# Finding the pressure that gives WS3 (P4/ncc) a chosen density

The pressure is varied for WS3 (P4/ncc). The aim is a density of 5.188 g/cm³, with a tolerance of 0.050 g/cm³. SIESTA computes each run with PBEsol. The available settings are 0, 1.5, 3 and 6 GPa. No others can be used.

First run: at 0 GPa, the value is 4.871 g/cm³.

The value so far is too low. We know that pressure raises the density. The next setting is therefore 1.5 GPa. It gives 5.174 g/cm³.

This is close enough. The search is complete after two runs.